## Finding the biaxial strain in the (001) plane that gives Mg2GeSnN4 (Pc) a target density

Which biaxial strain in the (001) plane brings the density of Mg2GeSnN4 (Pc) to 4.800 g/cm³, within 0.009 g/cm³? The answer is sought with PBE+D3(BJ) in VASP. Calculations are available only at the following settings: -1, 0, +1 and +2 %.

At 0 %, the result is 4.744 g/cm³. So far the result is too low. It is known that stretching a crystal usually lowers its density. The search therefore continues with -1 % and obtains 4.801 g/cm³. That falls within the tolerance, which ends the search. It took two runs in total.